### Screening zinc-doped crystals that contain selenium by maximum gap near the Fermi level

PBEsol calculations in GPAW, one candidate at a time, are used to find which of 8 zinc-doped crystals that contain selenium has a maximum gap near the Fermi level of 1.70 eV to within 0.04 eV. Each candidate's distance to the site's neighbours is already known from earlier calculations, as listed below.

| candidate | crystal structure | defect | mean distance to neighbours (Å) |
|---|---|---|---|
| LiGaSe2 | I-42d | Zn-doped, cell of 32 atoms | 2.4665 |
| GaInSeS | – | Zn-doped, sheet, cell of 36 atoms | 2.4481 |
| VCu3Se4 | P-43m | Zn-doped, cell of 32 atoms | 2.4230 |
| AlCuGeSe4 | I-4 | Zn-doped, cell of 35 atoms | 2.4409 |
| AlGaAg2Se4 | I-4 | Zn-doped, cell of 32 atoms | 2.4249 |
| Cd6SeS5 | Cm | Zn-doped, cell of 36 atoms | 2.3920 |
| GaSe | – | Zn-doped, sheet, cell of 36 atoms | 2.4362 |
| Ga2CdSe4 | I-4 | Zn-doped, cell of 35 atoms | 2.4477 |

For zinc-doped crystals that contain selenium, earlier results link distance to the site's neighbours and maximum gap near the Fermi level: where the distance to the site's neighbours is larger, the maximum gap near the Fermi level is mostly larger as well. This sets the order of the search. The search starts at Zn-doped AlCuGeSe4, which gives a maximum gap near the Fermi level of 0.94 eV. The result is too low. Moving to a larger distance to the site's neighbours, Zn-doped LiGaSe2 at 2.4665 Å gives 1.68 eV. The result is close enough to 1.70 eV, and the search ends with this crystal.